# A worked example: the volume per atom of BaSrZr2O6 (P4/mmm) as a function of the biaxial strain in the (001) plane

Here we want to know what biaxial strain in the (001) plane brings the volume per atom of BaSrZr2O6 (P4/mmm) to 15.06 Å³, within a tolerance of 0.03 Å³. Each step is a calculation with PBE using VASP. For this question, the allowed settings are -0.75, 0, +0.75 and +1.5 %. A run at any other setting is not possible.

Starting at 0 %, the result is 14.87 Å³.
So far the value is too low. Since stretching a crystal usually gives it more volume, the next setting should lie on the side this points to, so we try +0.75 %. It gives 15.04 Å³.
This result is close enough to the target of 15.06 Å³, and the search stops here after two runs.